## Locating the biaxial strain in the (0001) plane at which AlGa3InSb5 (R3m) reaches a target density

We want to find the biaxial strain in the (0001) plane at which AlGa3InSb5 (R3m) has a density of 5.140 g/cm³, give or take 0.020 g/cm³. The runs use revTPSS in VASP. We can run the calculation at -2, -1, 0, +1 and +2 %, and at no other setting.

We start at 0 % and obtain 5.284 g/cm³. The result so far is too high, and stretching a crystal usually lowers its density. On that basis the search continues with +1 %, which returns 5.207 g/cm³. From the last two runs, a linear estimate gives about +1.9 %. At +2 %, the nearest available setting, the result is 5.133 g/cm³. With this result inside the tolerance, the search is complete. It took three runs in total.